At which biaxial strain in the (0001) plane does the volume per atom of Hf3TeSe3S2 (P3m1) come to 25.9 Å³, within 0.1 Å³? I answered this with calculations using r2SCAN+D3(BJ) in VASP 6.6.1. Only -1.2, 0, +1.2 and +2.4 % can be used as settings.

Starting at 0 %, I obtain 25.0 Å³.

The value so far is too low. Since stretching a crystal usually gives it more volume, I moved to +1.2 %, which gave 25.4 Å³.

A straight line through the last two runs reaches the target at about +2.7 %. The nearest available setting is +2.4 %, which gives 25.9 Å³.

This falls within the tolerance, which ends the search after three runs.